Which of 12 crystals of space group P1 has a longitudinal speed of sound of 4.086 km/s, within 0.100 km/s? To answer this, the longitudinal speed of sound is calculated candidate by candidate at the PET-OMAD-S level using UPET.

The table below gives the volume per atom of each candidate, taken from previous calculations.

| candidate | volume per atom (Å³) |
|---|---|
| HfSi2Ge2SnN8 | 11.7 |
| Te2Se7 | 25.5 |
| Al6Ga4In2As3P9 | 21.7 |
| Zn4PC4N7 | 14.0 |
| AlAgSiTeSe3 | 25.3 |
| Cu2HgPbSeS3 | 22.4 |
| AlGaInSb3 | 30.6 |
| GaAg2BSe3S | 20.5 |
| In2CdSnAs3P | 27.4 |
| Ge2SnPbBi4Te10 | 32.6 |
| CuAg3Ge2S6 | 20.6 |
| Si5Ge7P16 | 20.0 |

For crystals of space group P1, earlier data suggest that the longitudinal speed of sound is mostly lower where the volume per atom is larger, which is used to direct the search. We begin with CuAg3Ge2S6, for which the longitudinal speed of sound is 4.227 km/s. With the value too high, a larger volume per atom is sought, and Al6Ga4In2As3P9 (21.7 Å³) is selected. It returns 5.774 km/s. The result for Al6Ga4In2As3P9 moved away from the target, contrary to the rule of thumb, indicating that the volume per atom alone does not determine the outcome. The search therefore continues. Since the result lies above the target, the next candidate should have a larger volume per atom. The choice is AlGaInSb3 (30.6 Å³), giving 3.800 km/s. From a linear estimate through the last two points, the target should lie at a volume per atom of approximately 29.3 Å³. We therefore calculate In2CdSnAs3P (27.4 Å³), the nearest remaining candidate, obtaining 4.046 km/s. The target is reproduced within the tolerance, and this crystal is accordingly selected.